Crystals that contain antimony: which one has the wanted longitudinal speed of sound

The target is a longitudinal speed of sound of 6.5 km/s, with a tolerance of 0.1 km/s. There are 13 crystals that contain antimony to choose from. Each longitudinal speed of sound comes from a vdW-DF-cx calculation in SIESTA 5.4.2.

For every candidate, the mean atomic mass is already available. The list follows.

| candidate | mean atomic mass (u) |
|---|---|
| LiMgSb (half-Heusler) | 51.0 |
| Rh2Sb (antifluorite) | 109.2 |
| AlTlSb2 (P-4m2) | 118.7 |
| Li2TaSbO6 (R3) | 41.3 |
| CsCdSb (P4/nmm) | 122.4 |
| Li2BiSbO6 (R3) | 44.1 |
| AlGa2Sb3 (I-4m2) | 88.6 |
| AlHgSbSe (R3m) | 107.1 |
| GaTlSb2 (P-4m2) | 129.4 |
| In2SbP (P-4m2) | 95.6 |
| Al2SbAs (P-4m2) | 62.7 |
| RbCdSb (P4/nmm) | 106.5 |
| AlCdSbSe (R3m) | 85.0 |

For crystals that contain antimony, earlier data link mean atomic mass and longitudinal speed of sound in opposite directions. A higher mean atomic mass mostly comes with a lower longitudinal speed of sound. The search follows this link.

First, Al2SbAs is calculated. It gives 5.1 km/s. The result is below the target. The next candidate should have a lower mean atomic mass. That is Li2TaSbO6, at 41.3 u, which gives 6.4 km/s. This crystal is the one that was searched for.